The thickness of a film with (10-10) faces at which CdS (wurtzite) reaches a target electron affinity

We look for the thickness of a film with (10-10) faces at which the electron affinity of CdS (wurtzite) reaches 4.532 eV within 0.020 eV, and answer this with PBE+D3 calculations in GPAW. For the structures, we rely on a prior relaxation with PBE. Only the settings 7.3, 10.9, 14.5 and 18.2 Å are open to calculation.

The first run, at 14.5 Å, gives 4.623 eV. The result exceeds the target, but one run alone does not indicate the direction. A second run at 10.9 Å gives 4.526 eV. With this value inside the tolerance, no further run is needed.